Using MACE-MPA-0 in MACE, we search for the pressure that gives Ti2MoN3 (P-3m1) a density of 6.851 g/cm³, within 0.020 g/cm³. The choice is limited to 0, 5, 10 and 20 GPa, because runs were possible only at these settings.

We start at 0 GPa, which gives 6.606 g/cm³. Up to this point the value was too low. It is known that pressure raises the density, so the search moved to 5 GPa and obtained 6.733 g/cm³.

A straight line through the last two runs reaches the target at about 9.6 GPa. The nearest available setting is 10 GPa, which gives 6.845 g/cm³. The result lies close enough to 6.851 g/cm³ to count as a match, and the search stopped here.